The question here is at which share of Ga replaced by Sc the shear modulus of GaCuO2 (R-3m) reaches 52.8 GPa, within 0.8 GPa. It is answered with PBEsol calculations in VASP 6.6.1. Calculations for this entry are available only at 0, 33.3, 66.7 and 100 %.

The search begins at 100 %, where the result is 46.2 GPa. The opening run sat at the end of the available range and fell short of the target. Only one direction is left to try, so 33.3 % follows, with a result of 53.0 GPa.

The target of 52.8 GPa is met at 33.3 %, where the value is 53.0 GPa, after two runs in total. Exactly 52.8 GPa would correspond, by interpolation between the runs, to about 35.3 %.